Which of these 9 crystals of three elements has a minimum direct gap of 2.158 eV, within 0.090 eV? To find out, we calculate the minimum direct gap candidate by candidate, with PBEsol in GPAW.

The following table gives the formation energy for each candidate, as obtained in earlier calculations.

```
candidate          formation energy (eV/atom)
Al2HgS4 (I-4)                          -0.857
Si5GeSn2 (Cmm2)                         0.101
AlGa4As5 (I-4)                         -0.333
Mg4Se3S (P3m1)                         -1.266
BaFe2Se4 (P6_322)                      -0.632
K2SnCl6 (Fm-3m)                        -1.537
Ag5Br2Cl3 (Immm)                       -0.399
Na2NiO2 (Immm)                         -1.202
K2MgCl4 (I4/mmm)                       -1.987
```

The choice is guided by what earlier results show for crystals of three elements. Within this group, a higher formation energy mostly comes with a smaller minimum direct gap.

We start the search with Si5GeSn2 and obtain 0.157 eV. We are below the target, and a crystal with a lower formation energy comes next: Al2HgS4, at -0.857 eV/atom. Its result is 2.186 eV. That matches the target of 2.158 eV, so this is the crystal we wanted, and the search is complete after two runs.